A search is made among 16 films with (11-20) faces for an electron affinity of 3.61 eV, within 0.06 eV. One candidate at a time is calculated, with PBEsol+D3 in GPAW. The crystal structures had been relaxed with a different method, PBEsol, before these calculations.

Known band gap of the candidates, from previous calculations:

| candidate | crystal structure | film | band gap (eV) |
|---|---|---|---|
| In2SbAs(11-20) | R3m | 4.5 Å | 1.3 |
| BeO(11-20) | wurtzite | 8.1 Å | 6.7 |
| Zn2Cd2TeS3(11-20) | P3m1 | 10.1 Å | 1.2 |
| Cd2PI(11-20) | P3m1 | 8.7 Å | 1.3 |
| SnGeSiC(11-20) | P3m1 | 7.4 Å | 0.3 |
| MgZnNF(11-20) | P-6m2 | 7.0 Å | 1.4 |
| Ga3AsP2(11-20) | P3m1 | 5.8 Å | 0.3 |
| Al2InAsP2(11-20) | P3m1 | 10.0 Å | 0.9 |
| AlGaAsN(11-20) | P3m1 | 5.3 Å | 0.5 |
| Bi2TeSe(11-20) | R-3m | 4.7 Å | 0.2 |
| AlGaPN(11-20) | P3m1 | 3.5 Å | 2.5 |
| Ga2InP3(11-20) | P3m1 | 3.9 Å | 1.8 |
| AlGaInAs3(11-20) | P3m1 | 8.2 Å | 1.0 |
| Ga3SbAsP(11-20) | P3m1 | 4.1 Å | 1.5 |
| In2BAs3(11-20) | P3m1 | 4.0 Å | 1.4 |
| Cd2HgTe2Se(11-20) | P3m1 | 9.0 Å | 1.1 |

Among films with (11-20) faces, a larger band gap has mostly gone with a smaller electron affinity in earlier results. The choice is guided by this. A first calculation, for In2BAs3(11-20), gives 3.72 eV. Above target, so the next candidate has a larger band gap: Ga3SbAsP(11-20) at 1.5 eV, giving 3.58 eV. With this, a crystal matching the target of 3.61 eV is identified. The search ends here.